This section searches 13 crystals of space group Pm for one with a band gap of 0.43 eV to within 0.10 eV, calculating the band gap of each candidate in turn with PBEsol in the unnamed plane-wave code.

Known mean atomic mass of the candidates:

```
candidate	mean atomic mass (u)
ScAlB2N4	18.7
BaCaZr2O6	45.6
CoPdSiGe	66.5
Li4Zn2SiGeO8	24.2
Ga7BAs8	68.6
Ti2Pt2Si3Ge	80.3
HfSi2Ge3N8	40.3
YCo2Au2As2	107.2
AlGa6InN8	42.0
Ni3PtGe4	82.7
Pd8Si3Ge	84.0
Fe7Co4Ni3	57.3
AlGa5As3P3	57.8
```

The selection uses a trend seen in earlier results for crystals of space group Pm: a higher mean atomic mass mostly comes with a smaller band gap. Ni3PtGe4 is taken first. Result: 0.00 eV. This is too low, so a crystal with a lower mean atomic mass is next: Ga7BAs8, with a mean atomic mass of 68.6 u. It gives 0.37 eV. This meets the target within the tolerance, and the search among the crystals ends here.